Here we have 13 crystals of space group Cm, and we want the one whose mean nearest-neighbour distance is 2.4086 Å, within 0.0500 Å. We'll compute mean nearest-neighbour distance candidate by candidate with PBE+D3(BJ) in VASP.

We start from the mean atomic mass of each candidate, which is already known:

| candidate | mean atomic mass (u) |
|---|---|
| ZnSnS2 | 62.1 |
| Bi3Sb3Te6Se2S | 129.9 |
| SnSeS | 76.6 |
| TaWSe2S2 | 97.8 |
| ZrHf3Te4S4 | 105.4 |
| BiSbAs2Te5Se | 119.8 |
| ZrHf3Se2S6 | 81.4 |
| ReMoSe4 | 99.7 |
| WMoC2O2 | 56.0 |
| Sn5Se3S7 | 70.3 |
| InB7P2N6 | 21.0 |
| ZrHfTe2Se2 | 113.8 |
| Sc4Te3Se3 | 80.0 |

In crystals of space group Cm, the trend from earlier results is that the mean nearest-neighbour distance is mostly larger where the mean atomic mass is higher. We'll let that guide the choice.

The first candidate is BiSbAs2Te5Se, which gives 2.8455 Å. Too high. Next is ZrHf3Se2S6, whose mean atomic mass is lower at 81.4 u, and it gives 2.5591 Å. A straight line through the last two results puts the target at a mean atomic mass of about 61.2 u. The closest remaining candidate is ZnSnS2, at 62.1 u, and it gives 2.4078 Å. This one meets the target of 2.4086 Å within the tolerance, which makes it the crystal we were after.